This section finds the strain along [100] under uniaxial stress that gives GaInTeSe (Fmmm) a volume per atom of 29.49 Å³, within 0.04 Å³. All runs used PBE as implemented in Quantum ESPRESSO. Only 0, +1.2, +2.4 and +3.6 % are available as settings for the runs.

The run at +1.2 % gives 29.36 Å³. It is known that stretching a crystal usually gives it more volume. The result so far was too low, so the next setting was +2.4 %. This gave 29.58 Å³. The search ended without a setting that meets the tolerance. The results for the neighbouring settings +1.2 % and +2.4 % bracket the target of 29.49 Å³, yet both miss it. +2.4 % comes closest, at 29.58 Å³. A linear fit between the two points crosses the target at about +1.9 %.